Calculations with PBEsol in VASP are used to find the pressure at which the lattice parameter a of MnB2 (P6/mmm) comes to 2.961 Å, within 0.002 Å. The choice is limited to 0, 5, 10, 15 and 20 GPa, since these are the only settings at which runs can be made.

At 15 GPa, the first run yields 2.949 Å. It is known that pressure usually shortens the lattice parameters. As the value obtained so far is too low, the search moves to 5 GPa, and the result there is 2.973 Å. The last two results, joined by a straight line, reach the target at about 10.0 GPa. A run at 10 GPa, the nearest setting, gives 2.961 Å. This meets the target of 2.961 Å within the tolerance, and no further runs are needed.

The following table records each of these runs in sequence, from the first to the last.

```
pressure (GPa),a (Å)
15,2.949
5,2.973
10,2.961
```